# Selection by band gap among crystals that contain barium

The 13 crystals that contain barium are searched for a band gap of 3.17 eV, within 0.10 eV, by calculating one candidate at a time with optB88-vdW in CP2K. The crystal structures were relaxed beforehand with r2SCAN. The table gives the mean atomic mass, already known, for every candidate.

\begin{tabular}{lr}
\hline
candidate & mean atomic mass (u) \\
\hline
Ba2YCu3O7 (Pmmm) & 51.2 \\
BaSr2Sn3O9 (P4/mmm) & 54.2 \\
Ba2ZnN2 (I4/mmm) & 73.6 \\
BaPb3 (R-3m) & 189.7 \\
BaCu2As2 (I4/mmm) & 82.9 \\
Ba3ZrTi2O9 (Cmmm) & 49.5 \\
BaAgAs (P6\_3/mmc) & 106.7 \\
BaTiSi3O9 (P-6c2) & 29.5 \\
Ba2S3 (I4\_1md) & 74.2 \\
Ba3P2O8 (R-3m) & 46.3 \\
BaCu2O2 (I4\_1/amd) & 59.3 \\
BaPt4Si4 (I4/m) & 114.4 \\
Ba2ZrTiO6 (P4/mmm) & 51.0 \\
\hline
\end{tabular}

Earlier results for crystals that contain barium show that a higher mean atomic mass mostly goes with a smaller band gap. This guides the choice among the candidates.

First candidate: BaPb3, giving 0.00 eV.

This is too low, so a crystal with a lower mean atomic mass comes next: BaAgAs, with 106.7 u. It gives 0.00 eV.

To bring the value up, BaTiSi3O9 with a lower mean atomic mass (29.5 u) is calculated next: 3.20 eV.

With the result inside the tolerance of the target, this crystal is the one sought. The search took three runs.